Calculations with SIESTA at the PBEsol level are used to find the pressure at which TiWN2 (R-3m) has a mean nearest-neighbour distance of 2.1168 Å ± 0.0005 Å. The data set contains runs at 0, 1.5, 3 and 4.5 GPa and at no other settings.

The first run, at 1.5 GPa, gives 2.1137 Å. Value so far: too low. Physically, pressure usually brings the atoms closer together. The search therefore moves to 0 GPa, with the result 2.1170 Å. The result matches 2.1168 Å within the tolerance. The search ends after two runs.